Using PET-OMat-S in UPET 0.3.1, runs at several settings of the biaxial strain in the (001) plane are made until the isotopically pure lattice thermal conductivity at 300 K of KMgF3 (cubic perovskite) lies within 0.06 W/(m K) of 6.10 W/(m K). Calculations are available only at -1.6, -0.8, 0, +0.8 and +1.6 %.

We start at 0 %, which gives 5.85 W/(m K).
The value is below the target. Since a single run gives no direction, a second run follows at +1.6 %, with 5.27 W/(m K).
Drawing a straight line through the last two results gives about −0.69 % for the target. We use −0.8 %, the nearest available setting, and obtain 6.11 W/(m K).
With this result inside the tolerance, the search is complete after three runs.

The table below lists all runs described above, in the order in which they were performed.

| strain (%) | lattice thermal conductivity at 300 K, single isotopes (W/(m K)) |
|---|---|
| 0 | 5.85 |
| 1.6 | 5.27 |
| −0.8 | 6.11 |